# Picking one of the crystals that contain tungsten to match a formation energy

Among 8 crystals that contain tungsten, I searched for a formation energy of -0.76 eV/atom within 0.03 eV/atom, running r2SCAN in GPAW 26.7.0 for one candidate at a time.

Earlier calculations give the following mean nearest-neighbour distances for the candidates:

```
candidate,structure,mean nearest-neighbour distance (Å)
Ta2WCN2,Pm,2.0756
WSi,Cmmm,2.5442
Ti4TaW3C4,Cm,2.1003
TaW14Mo,I-42m,2.5944
WSiGe,I4mm,2.6225
W3MoSi8,P2/m,2.5896
HfTaWC3,I4mm,2.2195
HfW2Si6,C222,2.5529
```

The choice is guided by earlier results for crystals that contain tungsten, where a larger mean nearest-neighbour distance mostly came with a higher formation energy.

1. Starting with TaW14Mo, the formation energy comes out as 0.08 eV/atom.
2. Too high, so next a crystal with a smaller mean nearest-neighbour distance: Ta2WCN2 (2.0756 Å), which gives -0.77 eV/atom.

This crystal meets the target within the tolerance. Total: two runs.